This search looks for the thickness of a hydrogen-capped film with (110) faces at which the electron affinity of SiSn (zinc blende) comes to 3.156 eV, within 0.030 eV, using RPBE in GPAW. Before these calculations, we relax all crystal structures with PBE. Only the settings 4.3, 6.4, 8.6 and 10.7 Å are available for runs.

We start at 4.3 Å and obtain 2.802 eV.

Because the first run already sits at an extreme setting and its value is too low, the search can only move in one direction. The next run takes 6.4 Å and yields 3.056 eV.

Continuing in the same direction, we run at 10.7 Å, which returns 3.311 eV.

Since the runs at 6.4 Å and 10.7 Å bracket the target, we try 8.6 Å in between and obtain 3.172 eV.

With the result inside the tolerance around the target of 3.156 eV, the search finishes after four runs.